Calculations with PBE in the unnamed plane-wave code, one candidate at a time, are used to find which of 11 crystals that contain phosphorus has a formation energy of -0.50 eV/atom, within 0.03 eV/atom. The mean atomic mass is already known for every candidate, as listed below.

```
candidate     structure  mean atomic mass (u)
Al2Ga2SbAs2P         P2                  62.0
NbPO4              Cmcm                  31.3
Al2Ga3As4P          R3m                  59.4
AlInBiP            P3m1                  95.4
AlBPN              P3m1                  20.7
GaInAsP             R3m                  72.6
Al3B3PN5           Amm2                  17.9
Sr4Ga2PN           Amm2                  66.9
GaIn2AsP2          P4mm                  72.7
In3As2P            P3m1                  87.5
FeCo3Ni2P4           Pm                  47.4
```

Among crystals that contain phosphorus, a higher mean atomic mass mostly goes with a higher formation energy, according to earlier results. This helps us choose the next candidate.

1. We start with Al2Ga3As4P. The calculation gives -0.42 eV/atom.
2. The result is above the target. The next candidate should have a lower mean atomic mass, so we take FeCo3Ni2P4 (47.4 u) and obtain -0.51 eV/atom.

Since this crystal meets the target, the search is finished after two runs.